## The surface energy of films that contain copper: a screening study

Calculations with PET-OMAD-S+D3(BJ) in UPET are made one candidate at a time to find which of 8 films that contain copper has a surface energy of 0.69 J/m², within 0.03 J/m².

For each candidate, the mean nearest-neighbour distance from previous calculations is given in the table below.

| candidate | crystal structure | film | mean nearest-neighbour distance (Å) |
|---|---|---|---|
| CuCl(110) | zinc blende | 5.6 Å | 2.24 |
| CuScO2(11-20) | R-3m | 6.4 Å | 1.85 |
| TiCu4S4(001) | I-42m | 10.5 Å | 2.26 |
| CuInS2(110) | I-42d | 3.9 Å | 2.28 |
| GaCuSe2(110) | I-42d | 5.9 Å | 2.34 |
| InCuO2(10-10) | R-3m | 4.8 Å | 1.87 |
| GaCuTeS(11-20) | R3m | 6.0 Å | 2.30 |
| Cu2O(111) | Pn-3m | 9.8 Å | 1.82 |

The choice of candidates follows a trend seen in earlier results for films that contain copper, where a larger mean nearest-neighbour distance mostly goes with a lower surface energy. The search starts with GaCuSe2(110), which gives 0.65 J/m². The result is too low. The next candidate, GaCuTeS(11-20), has a smaller mean nearest-neighbour distance (2.30 Å) and gives 0.62 J/m². Against the rule of thumb, GaCuTeS(11-20) moved the result away from the target. The mean nearest-neighbour distance is therefore not the only factor, and the search goes on. With the result too low, the search turns to a smaller mean nearest-neighbour distance. TiCu4S4(001), with 2.26 Å, gives 0.70 J/m². The result agrees with the target of 0.69 J/m² within the tolerance. The search ends with this crystal.